Screening films that contain silicon by electron affinity

Among 9 films that contain silicon, we look for an electron affinity of 3.913 eV within 0.030 eV, computing each candidate with PBE in GPAW. Before these calculations, we relax the crystal structures with PBEsol.

We take the band gap of each candidate from earlier calculations and collect it in the table below.

| candidate | crystal structure | film | band gap (eV) |
|---|---|---|---|
| Si2CSO(010) | Cc | 9.3 Å | 2.0 |
| SnSiO4(100) | Pmn2_1 | 7.4 Å | 0.4 |
| ZnSiP2(11-20) | R3m | 3.8 Å | 1.5 |
| LaTaSi2O8(100) | I-4m2 | 10.3 Å | 3.1 |
| SiC(10-10) | wurtzite | 13.3 Å, H-capped | 2.7 |
| TiSi3C4(11-20) | P3m1 | 7.8 Å | 0.8 |
| Cd2Si2AsP3(11-20) | – | 8 Å, As at the surface | 0.5 |
| Si15As2N18(0001) | – | 7 Å, As at the surface | 1.2 |
| ZrSi3O8(010) | Cmmm | 9.5 Å | 2.1 |

Among films that contain silicon, a larger band gap has mostly gone together with a smaller electron affinity in earlier results, and the search makes use of this. The search opens with Cd2Si2AsP3(11-20). Its electron affinity is 4.502 eV. Since the result is too high, we go to a larger band gap: TiSi3C4(11-20), at 0.8 eV, gives 4.069 eV. From a linear estimate through the last two points, the target lies at a band gap of about 0.9 eV. Si15As2N18(0001), at 1.2 eV, comes closest and returns 3.929 eV. The value meets the target of 3.913 eV within the tolerance, so this crystal is the one we want.